## Matching a target density within a set of crystals of space group Amm2

Here we search for a density of 10.075 g/cm³, within 0.300 g/cm³, among 9 crystals of space group Amm2. Candidates are calculated one at a time with PBE in GPAW. The table below lists the mean atomic mass of each candidate, which is already known.

```
candidate,mean atomic mass (u)
SiGe,50.36
Ga3InSb3As,95.52
Zn3AlPt3Sn,115.88
Al3GaAsP3,39.81
Zr3Ta3In4,127.58
NbV3O10,28.98
Ba3ZrNbSnO9,57.25
ScTaPb2O6,73.63
Cu5AgPb2,105.00
```

Earlier results tell us something useful here: among crystals of space group Amm2, the density is mostly higher when the mean atomic mass is higher. The choice of candidates follows this trend.

1. Starting with Zn3AlPt3Sn, we get a density of 12.071 g/cm³.
2. We need a lower result, which points to a lower mean atomic mass. Ga3InSb3As, with 95.52 u, gives 5.316 g/cm³.
3. From a linear estimate based on the last two runs, the target should lie at a mean atomic mass near 109.86 u. The closest candidate left is Cu5AgPb2, with 105.00 u. Its result is 10.267 g/cm³.

This is within the tolerance, so this crystal is the one we were looking for.